I am searching for the pressure that brings the entropy at 298 K of CdF2 (fluorite) to 27.4 J/(K·mol of atoms), within 0.2 J/(K·mol of atoms). Each run is a PET-OMAD-S calculation in UPET 0.3.1. For this, I am restricted to runs at 0, 2.5, 5 and 10 GPa.

I started at 0 GPa and got 28.5 J/(K·mol of atoms). My starting point was already at the end of the range, and the result there was too high. That leaves only one direction to go, so the next run was 5 GPa, which gave 26.5 J/(K·mol of atoms). A straight line through the last two runs reaches the target at about 2.8 GPa. The nearest setting available is 2.5 GPa, which gives 27.4 J/(K·mol of atoms). Done. 2.5 GPa gives 27.4 J/(K·mol of atoms), close enough to 27.4 J/(K·mol of atoms).